**Search among crystals of space group Amm2 that contain nitrogen for a target density**

Among 11 crystals of space group Amm2 that contain nitrogen, a crystal with a density of 3.44 g/cm³, to within 0.30 g/cm³, was sought. Candidates were calculated one after another with SevenNet-l3i5, using SevenNet.

The mean atomic mass of each candidate was already known and is listed in the following table.

| candidate | mean atomic mass (u) |
|---|---|
| V7WCN5 | 44 |
| Zr2HfTiN2 | 73 |
| GaIn3AsN3 | 66 |
| Nb7WCN5 | 65 |
| Zr2HfRuN2 | 82 |
| SnH5CI3N2 | 45 |
| Ta2MoCN2 | 83 |
| ZrTa2Nb3N6 | 68 |
| ZrHf3N2 | 109 |
| Al4As3N | 43 |
| Ta7WCN5 | 109 |

The choice of candidates was guided by earlier results for crystals of space group Amm2 that contain nitrogen, in which the density was mostly higher where the mean atomic mass was higher.

ZrTa2Nb3N6 was calculated first, and its density was found to be 10.21 g/cm³. As the value exceeded the target, the next candidate was Al4As3N, whose mean atomic mass was lower at 43 u. The result was 3.68 g/cm³. This crystal satisfied the requirement of 3.44 g/cm³, and the search closed after two runs.